At what strain along [0001] under uniaxial stress does the density of Si3Ge9Sn4 (P3m1) come to 5.041 g/cm³, within 0.010 g/cm³? Calculations with PBEsol in GPAW 26.7.0 answer this. Results are available solely for -1.5, 0, +1.5 and +3 %.

The search starts at 0 %, with 5.023 g/cm³. The result is too low, and because stretching a crystal usually lowers its density, the correction points toward -1.5 %. The run there gives 5.071 g/cm³. The target of 5.041 g/cm³ falls between the results of the neighbouring settings -1.5 % and 0 %, and the search ends without a setting that meets it. Linear interpolation suggests about -0.6 %. Of the two, 0 % is closer, with 5.023 g/cm³.